Calculations at the PBEsol level in the unnamed code are used here to find at which strain along [100] under uniaxial stress the volume per atom of TiNbAl12W2 (Pmmm) equals 15.190 Å³, within 0.004 Å³. We can run the calculations at 0, +0.5, +1 and +1.5 %, and at no other settings.

Starting at 0 %, the calculation gives 15.161 Å³. Our value at this stage is too low, and stretching a crystal usually gives it more volume. The next setting is therefore +0.5 %, with a result of 15.189 Å³. The target is reached at +0.5 %, with 15.189 Å³. In total, two runs were needed.